Goal: a band gap of 1.579 eV ± 0.009 eV for BAs (wurtzite), by varying the biaxial strain in the (0001) plane. Calculations: TASK, GPAW 26.7.0. Each structure was first relaxed with PBE. The available settings are -2, -1, 0, +1 and +2 %, and no others.

The first run, at +2 %, gives 1.504 eV. With the extreme setting the value is too low, which leaves settings on one side only. 0 % comes next and gives 1.595 eV. Bracketed by 0 % and +2 %, the target is sought at +1 %, which gives 1.550 eV. The target 1.579 eV lies between the results for 0 % and +1 %, but neither is within the tolerance. Closest is 0 %, with 1.595 eV. A straight line between the two reaches the target at about +0.4 %.